## SrZnCuGe2 (I-4m2): control of the density by variation of the biaxial strain in the (001) plane

For SrZnCuGe2 (I-4m2), the biaxial strain in the (001) plane is sought at which a density of 6.35 g/cm³ is obtained, with a tolerance of 0.01 g/cm³. All runs were carried out with PET-MAD-S 1.6 in UPET. The set of settings for which runs are possible is limited to -0.75, 0, +0.75 and +1.5 %.

At 0 %, a value of 6.28 g/cm³ is obtained. The last value was found to be too low. This points to the side of -0.75 %, because stretching a crystal usually lowers its density, and a value of 6.35 g/cm³ was obtained with that setting. This result meets the target within the tolerance. The search was accordingly concluded, two runs having been made in all.